Selecting from crystals of space group Pm by minimum direct gap

Here the search runs over 14 crystals of space group Pm, seeking a minimum direct gap of 1.59 eV within 0.10 eV. We compute one candidate at a time, with r2SCAN+D3(BJ) in the unnamed code. We already have the formation energy for each candidate from previous calculations:

```
candidate    formation energy (eV/atom)
ZrTiP2Cl2                       -1.2571
Y2Bi2Te3S3                      -1.1615
ZrHfSn2S8                       -1.2158
Mg2ZnCdSe4                      -1.1088
Bi2Sb2Te3S3                     -0.2577
HfTiO6                          -2.4584
As3PSe6                         -0.0699
GaIn3Se3S                       -0.6796
WMoSeS3                         -0.9473
Ta3NbO10                        -3.0175
Na2C2SN2O                       -0.7336
Bi2Sb2Te5Se                     -0.2256
TiPtSe2S2                       -0.9127
Mo4Te3Se5                       -0.5675
```

We choose with a rule drawn from earlier results for crystals of space group Pm: a higher formation energy mostly means a smaller minimum direct gap.

The search begins with As3PSe6, which gives 0.34 eV. Since this falls short, we choose a candidate with a lower formation energy, namely TiPtSe2S2 (-0.9127 eV/atom). Its result is 0.82 eV. A linear estimate based on the last two results suggests a formation energy of about -2.2647 eV/atom. We therefore calculate HfTiO6, whose formation energy of -2.4584 eV/atom is the nearest remaining, and find 2.64 eV. From a straight line through the last two results, the target should lie at a formation energy of about -1.5667 eV/atom. Among the remaining crystals, ZrTiP2Cl2 is closest with -1.2571 eV/atom. Its result is 1.80 eV. Fitting a straight line to the last two results gives a formation energy of about -0.9568 eV/atom for the target. The best match left is WMoSeS3, with -0.9473 eV/atom, and it gives 1.64 eV. This is the crystal we were looking for, and the search ends here.